A target formation energy among crystals of space group P2_1 that contain oxygen

Sought: a crystal among 12 crystals of space group P2_1 that contain oxygen with a formation energy of −2.3639 eV/atom, to within 0.0800 eV/atom. Calculations use MACE-MPA-0 in MACE 0.3.16, one candidate after another. Each candidate's mean nearest-neighbour distance is known from earlier calculations and appears in the following table.

| candidate | mean nearest-neighbour distance (Å) |
|---|---|
| ScTaO4 | 2.0344 |
| LuNbO4 | 2.0440 |
| CsSbH2O4 | 1.5252 |
| SiCO4 | 1.4239 |
| SiAsPO7 | 1.6251 |
| ZrNbNO3 | 2.0362 |
| AlNO4 | 1.4362 |
| HfSi2GeO8 | 1.6875 |
| SiGeN2O | 1.7061 |
| ScNbO4 | 2.0374 |
| GeSnO4 | 1.8321 |
| HfNbNO3 | 2.0259 |

Among crystals of space group P2_1 that contain oxygen, a larger mean nearest-neighbour distance mostly goes with a lower formation energy, according to earlier results. The choice of candidate follows this.

The search starts with AlNO4, which gives −1.1233 eV/atom. Too high, so the search moves to a larger mean nearest-neighbour distance. GeSnO4, at 1.8321 Å, gives −1.6473 eV/atom. That is too high, so a crystal with a larger mean nearest-neighbour distance comes next: ScNbO4, with 2.0374 Å. It gives −3.1385 eV/atom. Too low, so the search moves to a smaller mean nearest-neighbour distance. HfNbNO3, at 2.0259 Å, gives −2.6792 eV/atom. After four runs, the search ends without a match. The results and the search rule point to a mean nearest-neighbour distance between 1.8321 Å and 2.0259 Å, and none of the remaining untried candidates lies in that range. The closest was HfNbNO3, with −2.6792 eV/atom.